Among 10 films with (11-20) faces, which reaches an ionisation energy of 4.74 eV to within 0.05 eV? Calculations with GPAW at the r2SCAN level, one crystal at a time, decide it. All crystal structures had been relaxed with PBE before these calculations. From earlier calculations, the candidates have the following band gaps:

| candidate | crystal structure | film | band gap (eV) |
|---|---|---|---|
| BaCd2TeC(11-20) | P3m1 | 4.4 Å | 0.81 |
| AlN(11-20) | wurtzite | 9.4 Å | 3.53 |
| GaAlAs2(11-20) | R3m | 4.1 Å | 2.06 |
| LiGaS2(11-20) | R3m | 9.0 Å | 2.24 |
| Al2GaAsP2(11-20) | P3m1 | 3.9 Å | 2.37 |
| Si2Sn(11-20) | P-3m1 | 4.1 Å, H-capped | 2.23 |
| InBP2(11-20) | – | 7 Å, P at the surface | 0.80 |
| CdSiAs2(11-20) | – | 8 Å, As at the surface | 0.52 |
| In2SbAs(11-20) | R3m | 4.5 Å | 1.52 |
| AlGa2SbAs2(11-20) | P3m1 | 8.3 Å | 1.20 |

Earlier results for films with (11-20) faces show that those with a larger band gap mostly have a higher ionisation energy, which guides the choice.

For GaAlAs2(11-20), the first candidate, the result is 5.72 eV. Above the target, hence BaCd2TeC(11-20) next, whose band gap of 0.81 eV is smaller. Result: 3.42 eV. From a straight line through the last two points, the band gap should be near 1.53 eV. We choose In2SbAs(11-20), with 1.52 eV, and obtain 5.19 eV. The last two results, joined by a straight line, suggest a band gap of roughly 1.34 eV. The remaining candidate nearest to it, AlGa2SbAs2(11-20) at 1.20 eV, yields 5.17 eV. No untried candidate has a band gap between 0.81 eV and 1.20 eV, the range indicated by the results and the search rule. The search therefore ends after four runs without a match, with AlGa2SbAs2(11-20) closest at 5.17 eV.